### Ba2TiSnO6 (Fm-3m): finding the biaxial strain in the (001) plane that gives the wanted mean nearest-neighbour distance

Goal: a mean nearest-neighbour distance of 2.1879 Å for Ba2TiSnO6 (Fm-3m), within 0.0020 Å, by adjusting the biaxial strain in the (001) plane. Calculations: PET-OMat-S, UPET 0.3.1. Runs are possible at -0.8, 0, +0.8 and +1.6 % and at no other settings.

Starting at +1.6 %, I get 2.1994 Å. The result so far is too high. Since stretching a crystal usually moves its atoms apart, I moved to 0 %, which gives 2.1945 Å.

Not far enough yet, so the next run is further along at −0.8 %, which gives 2.1827 Å. No available setting hits the target. The results for −0.8 % and 0 % bracket 2.1879 Å, yet both miss the tolerance. I note −0.8 % as the closest, at 2.1827 Å, and a linear interpolation puts the target at roughly −0.45 %.